This section finds the biaxial strain in the (001) plane that gives Fe (I4/mmm) a maximum zone-centre vibration frequency of 258.3 cm⁻¹, within 0.9 cm⁻¹. All runs used PBE as implemented in the unnamed code. Only 0, +0.8, +1.6 and +2.4 % are available as settings for the runs.

The run at 0 % gives 270.5 cm⁻¹.

The first run, at one end of the range of settings, gave a value above the target. All remaining settings lay on one side of it. We therefore ran +0.8 % next, which gave 264.9 cm⁻¹.

A straight line through the last two runs points to about +1.74 %. The run at +1.6 %, the nearest setting, gives 258.8 cm⁻¹.

This is within the tolerance, and the search ends.